### Which isotropic strain puts the minimum direct gap of WSe2 (P6_3/mmc) where I want it

I am searching for the isotropic strain that brings the minimum direct gap of WSe2 (P6_3/mmc) to 1.39 eV, within 0.02 eV. Each run is a PBE+D3(BJ) calculation in the unnamed plane-wave code. I can only run the calculations at 0, +0.6, +1.2, +1.8, +2.4 and +3 %.

First setting tried: +3 %. Result: 1.27 eV. My starting point was already at the end of the range, and the result there was too low. That leaves only one direction to go, so the next run was +2.4 %, which gave 1.32 eV. The last two runs, joined by a straight line, point to about +1.56 %. The closest I can take is +1.8 %, which gives 1.38 eV. Close enough to 1.39 eV. Search done.

I list every run so far below, in the order in which it was made.

| strain (%) | minimum direct gap (eV) |
|---|---|
| 3 | 1.27 |
| 2.4 | 1.32 |
| 1.8 | 1.38 |